# Adjustment of share of Sb replaced by Bi to reach a prescribed Debye temperature for LaSb (rock salt)

For LaSb (rock salt), the share of Sb replaced by Bi giving a Debye temperature of 227.1 K within 2.0 K is located with PBEsol calculations in VASP. The settings available for runs are limited to 0, 25, 50, 75 and 100 %.

A first run is made at 50 %, giving 204.7 K. Since the result is too low and one run does not show the direction, 0 % is tried next. The result is 226.9 K. With this, 227.1 K is matched within the tolerance after two runs, and the search is closed.